# Target ionisation energy among films that contain tin

The question here is which of the 12 films that contain tin comes to an ionisation energy of 6.11 eV, to within 0.10 eV. Calculations are done one candidate at a time, with PBEsol in VASP. The table below lists the mean nearest-neighbour distance of each candidate, taken from earlier calculations.

| candidate | crystal structure | film | mean nearest-neighbour distance (Å) |
|---|---|---|---|
| MgSnAs2(11-20) | R3m | 4.3 Å | 2.53 |
| WSnTe2S2(110) | Imm2 | 10.7 Å | 2.51 |
| Sn4PbSe5(110) | I4/mmm | 6.0 Å | 2.74 |
| SiGeSn2O8(010) | Cmm2 | 9.6 Å | 1.84 |
| Sn2SbBr(11-20) | P-6m2 | 4.3 Å | 2.91 |
| MgSnO3(0001) | R-3 | 9.4 Å | 1.99 |
| TiSnS4(110) | Imma | 10.0 Å | 2.37 |
| KSn2AsBr2(11-20) | P-6m2 | 6.3 Å | 2.93 |
| SnGeSiC(11-20) | P3m1 | 3.7 Å | 1.99 |
| SnPb2TeSe2(100) | Immm | 4.3 Å | 2.83 |
| Mg2SnO4(010) | Pbam | 14.7 Å | 1.99 |
| ZrSnO4(001) | I4_1/amd | 3.4 Å | 1.82 |

Earlier work on films that contain tin suggests that their mean nearest-neighbour distances and ionisation energies mostly move in opposite directions, a larger mean nearest-neighbour distance going with a lower ionisation energy. That guided the selection here.

Starting with SnPb2TeSe2(100), the calculated ionisation energy is 4.12 eV. As the result falls short of the target, the next candidate has a smaller mean nearest-neighbour distance. MgSnO3(0001) (1.99 Å) yields 6.15 eV. This crystal meets the target within the tolerance, and the search finished after two runs.